Target: a maximum zone-centre phonon frequency without LO shift of 178 cm⁻¹, within 20 cm⁻¹, among 8 crystals of three elements. Each candidate is calculated separately with PET-OMAD-S+D3(BJ) in UPET. Table: mean nearest-neighbour distance of the candidates, from earlier calculations.

```
candidate  structure  mean nearest-neighbour distance (Å)
Zn2PCl          P3m1                                2.309
In5BiSb4         R3m                                2.796
CaSeO4        I4_1/a                                1.782
GaCuO2      P6_3/mmc                                1.869
TiSiC2        P6_3mc                                1.908
WMoSe4          Pmmn                                2.505
HfSiC2           R3m                                1.954
W2MoSi6         C222                                2.530
```

The selection uses a trend seen in earlier results for crystals of three elements: a larger mean nearest-neighbour distance mostly comes with a lower maximum zone-centre phonon frequency without LO shift. Starting with W2MoSi6 gives 432 cm⁻¹. Since the result exceeds the target, the search turns to In5BiSb4, whose mean nearest-neighbour distance is larger, at 2.796 Å. Its result is 183 cm⁻¹. This meets the target within the tolerance, and the search among the crystals ends here.